The task is to pick from 8 crystals that contain gallium the one whose minimum direct gap is 0.79 eV, to within 0.10 eV. Each candidate in turn is calculated with PBEsol, using the unnamed code. Each candidate's formation energy, taken from earlier calculations:

```
candidate   structure  formation energy (eV/atom)
AlGa2As3         P3m1                     -0.3534
Sr2NbGaO6       Fm-3m                     -2.7908
YGaO3            R-3c                     -2.7496
AlGaInB5N8         Pm                     -0.5962
GaPO4             I-4                     -2.1788
Ba2Sc3GaO8         P3                     -2.9504
AlGaCu2S4         I-4                     -0.7328
Sc6GaN7          C2/m                     -1.7708
```

Earlier results on crystals that contain gallium show formation energy and minimum direct gap moving in opposite directions in most cases. So a higher formation energy points to a smaller minimum direct gap.

1. We start with AlGaCu2S4, which gives 1.23 eV.
2. Since the value is too high, the next candidate has a higher formation energy. That is AlGa2As3, with -0.3534 eV/atom. Its result is 0.73 eV.

So this crystal is the one. The search took two runs.